# Which of the crystals that contain cobalt has the wanted maximum zone-centre phonon frequency without LO shift

To find which of 9 crystals that contain cobalt had a maximum zone-centre phonon frequency without LO shift of 260.2 cm⁻¹ (tolerance 6.0 cm⁻¹), I calculated the maximum zone-centre phonon frequency without LO shift candidate by candidate using UPET with PET-OMat-S. The mean atomic mass of each candidate was already known and is listed below.

```json
[
  {"candidate": "Mn15Co (Pm-3m)", "mean atomic mass (u)": 55},
  {"candidate": "Mn3Co3AsP2 (P-62m)", "mean atomic mass (u)": 53},
  {"candidate": "Co3Ni4Pt (P2/m)", "mean atomic mass (u)": 76},
  {"candidate": "Co8Si7Ge (Pm)", "mean atomic mass (u)": 46},
  {"candidate": "Hf6CoNi3Si6 (Cm)", "mean atomic mass (u)": 92},
  {"candidate": "Na4Co4As3P (Pmm2)", "mean atomic mass (u)": 49},
  {"candidate": "CoNiCuPt (P4mm)", "mean atomic mass (u)": 94},
  {"candidate": "Fe5Co6NiPt2 (P4mm)", "mean atomic mass (u)": 77},
  {"candidate": "TaCo2Ag (Heusler)", "mean atomic mass (u)": 102}
]
```

I relied on a trend seen in earlier results for crystals that contain cobalt: a higher mean atomic mass mostly came with a lower maximum zone-centre phonon frequency without LO shift.

My first pick was Mn3Co3AsP2, with a result of 400.5 cm⁻¹. Since the value was too high, I went for CoNiCuPt, with a higher mean atomic mass of 94 u. It came out at 256.8 cm⁻¹. With this crystal inside the tolerance, the search was complete after two runs.